Using the unnamed code with r2SCAN, we search for the pressure at which TiTaSi2 (Pm) has a lattice parameter a of 4.4268 Å, to within 0.0070 Å. Runs can be done at 0, 2.5, 5 and 7.5 GPa, but not at any setting in between or beyond.

At 0 GPa, the first result is 4.5259 Å. The value we have is too high, and we know that pressure usually shortens the lattice parameters. That points us to 5 GPa. This run gives 4.4465 Å. We are getting closer but are not there yet. A run further on, at 7.5 GPa, gives 4.4135 Å. We stop here without a hit. The results for 5 GPa and 7.5 GPa bracket 4.4268 Å, and no setting lies between these two. Neither is within the tolerance. The closer one is 7.5 GPa, giving 4.4135 Å, and a straight-line estimate puts the target at about 6.5 GPa.